Maximum zone-centre phonon frequency without LO shift among crystals of four elements

Task: pick out, from 16 crystals of four elements, one with a maximum zone-centre phonon frequency without LO shift of 539.8 cm⁻¹ (within 20.0 cm⁻¹). The maximum zone-centre phonon frequency without LO shift comes from MACE-MPA-0 runs in MACE, one crystal per run. The known values of mean atomic mass for the candidates are as follows.

```
candidate,structure,mean atomic mass (u)
ZnHgTeS,P-4m2,106.4
AlIn4As3P2,R3m,77.3
Li8TiSnO8,Amm2,19.4
ZnGaAuO4,R3m,56.6
Mg2Zn2HgO5,R3m,46.0
Sc2ZrPbO6,P2_1/c,48.4
Al2GaInP4,P3m1,45.3
ZrSi2SnC2,Imm2,48.4
ZrZn4Bi2P2,P4/mmm,92.5
Rb2LaLuS4,C2/m,76.6
Zr2TiMo2N5,R-3m,49.2
NaLiSn4O6,P-3m1,50.1
BaCuSnO4,I4mm,54.8
VCoNiSi6,I4mm,37.5
Cd2Hg2SeS3,P3m1,100.1
ZnCdSb2O7,Imma,48.5
```

For crystals of four elements, earlier results link mean atomic mass and maximum zone-centre phonon frequency without LO shift. Where the mean atomic mass is higher, the maximum zone-centre phonon frequency without LO shift is mostly lower. That steers the search.

First up is Sc2ZrPbO6, with a result of 716.0 cm⁻¹. Too high. The next candidate should have a higher mean atomic mass. We take Rb2LaLuS4 (76.6 u), which gives 253.8 cm⁻¹. The last two results, joined by a straight line, point to a mean atomic mass of roughly 59.2 u. Next: ZnGaAuO4 (56.6 u), result 486.8 cm⁻¹. A straight line through the last two results puts the target at a mean atomic mass of about 52.1 u. Of the candidates left, NaLiSn4O6 comes nearest, at 50.1 u, and it gave 531.5 cm⁻¹. This crystal meets the target of 539.8 cm⁻¹. The search is complete.